Candidates are drawn from 14 crystals that contain germanium, and for each in turn the formation energy is calculated with PBEsol in VASP. The aim is a value of −0.5886 eV/atom, within 0.0900 eV/atom. For each candidate, the volume per atom has already been calculated. The values are as follows.

| candidate | structure | volume per atom (Å³) |
|---|---|---|
| Co2Pt2GePb | P-6m2 | 15.345 |
| Hf2Si3Ge5 | I-4m2 | 23.712 |
| Li2GeSe3 | Imm2 | 23.173 |
| HfGe2SnO8 | Cmmm | 10.867 |
| PbGeO3 | cubic perovskite | 11.336 |
| Ti2PdRuGe4 | Pm | 15.783 |
| TiCoGe2 | Pmn2_1 | 13.901 |
| ZrNb2GeO8 | Pmm2 | 10.641 |
| Hf2Ti2Si3Ge | Pm | 15.941 |
| Mn3Ge2Sn | P6/mmm | 15.409 |
| Ta2GeTe | Imm2 | 18.976 |
| VWSi2Ge2 | P4mm | 13.764 |
| Pd8Si7Ge | Pm | 14.702 |
| CaAl2Ge2 | P-3m1 | 21.151 |

Earlier results for crystals that contain germanium show that those with a larger volume per atom mostly have a higher formation energy. This guides the choice of candidate.

The first calculation, for PbGeO3, yields −1.4514 eV/atom. The value lies below the target, so Ti2PdRuGe4, whose volume per atom of 15.783 Å³ is larger, is calculated next, giving −0.4087 eV/atom. A straight line through the last two results puts the target at a volume per atom of about 15.016 Å³. Of the candidates left, Pd8Si7Ge comes nearest (14.702 Å³), and it gives −0.6052 eV/atom. As the value meets the target of −0.5886 eV/atom within the tolerance, the search ends with this crystal.